Calculations with PET-OMAD-S in UPET serve to find the pressure at which the linear thermal expansion coefficient at 300 K of GaAs (zinc blende) equals 3.2 ×10⁻⁶/K within 0.2 ×10⁻⁶/K. Runs could be performed at 0, 2, 4 and 6 GPa and at no other settings.

The first run, at 0 GPa, gives 6.3 ×10⁻⁶/K. The first run, at the extreme end of the available settings, gives a value above the target, so only the settings on one side remain. The next is 2 GPa, which gives 5.1 ×10⁻⁶/K. A straight line through the last two runs reaches the target at about 5.2 GPa. The nearest available setting, 6 GPa, gives 3.1 ×10⁻⁶/K. This lies within the tolerance, and the search ends after three runs.